I looked for the pressure that gives TaNb2VN4 (Pmm2) a lattice parameter a of 2.875 Å, allowing 0.001 Å either way. The calculations use PBEsol in VASP. The available runs cover 0, 3, 6 and 9 GPa and nothing in between.

At 0 GPa the result is 2.892 Å. At this point the value was too high, and it is known that pressure usually shortens the lattice parameters. Following that, I tried 3 GPa, which gave 2.883 Å. By a linear estimate from the last two runs, the target lies near 5.7 GPa. I run the closest available setting, 6 GPa, and get 2.875 Å. That is close enough, so no further runs were needed.

Below is the full set of runs mentioned above, from first to last.

| pressure (GPa) | a (Å) |
|---|---|
| 0 | 2.892 |
| 3 | 2.883 |
| 6 | 2.875 |